Which pressure gives TaS2 (R-3m) a mean nearest-neighbour distance of 2.4589 Å, within 0.0010 Å? We answer this with rev-vdW-DF2 calculations in Quantum ESPRESSO. The answer has to come from a fixed set of settings, because runs are possible only at 0, 2, 4 and 6 GPa.

We begin at 0 GPa, which gives 2.4748 Å.

The last value is too high, and pressure usually brings the atoms closer together. So we step to 4 GPa, where the calculation returns 2.4592 Å.

The result matches 2.4589 Å within the tolerance, which ends the search.